Goal: the biaxial strain in the (0001) plane that brings the band gap of SiSe2 (P3_121) to 1.86 eV, within 0.01 eV. Each run is a calculation with MS2 in GPAW. Before these calculations, all structures were relaxed with PBEsol. Runs are possible only at the following settings: -1, -0.5, 0, +0.5 and +1 %.

The first run, at +0.5 %, gives 1.93 eV.

The value is too high, but one point does not show the direction. I try +1 % next, which gives 1.96 eV.

A straight line through the last two runs reaches the target at about -0.67 %. The nearest available setting is -0.5 %, which gives 1.86 eV.

The result is within the tolerance, so no further runs are needed. The search took three runs in total.